### In search of the right pressure: the Debye temperature of KTaO3 (cubic perovskite)

At which pressure does the Debye temperature of KTaO3 (cubic perovskite) reach 612.65 K, within 0.80 K? Calculations with PBEsol in Quantum ESPRESSO are used to answer this question. Calculations are available only at the following settings: 0, 2, 4 and 6 GPa.

An initial run is made at 0 GPa, and it gives 607.59 K. The search began at the very edge of the available settings, and that first result fell short. The next step was therefore 2 GPa, and it produced 613.19 K. The result falls within the tolerance, which concludes the search. If the value is interpolated between runs, 612.65 K itself corresponds to roughly 1.81 GPa.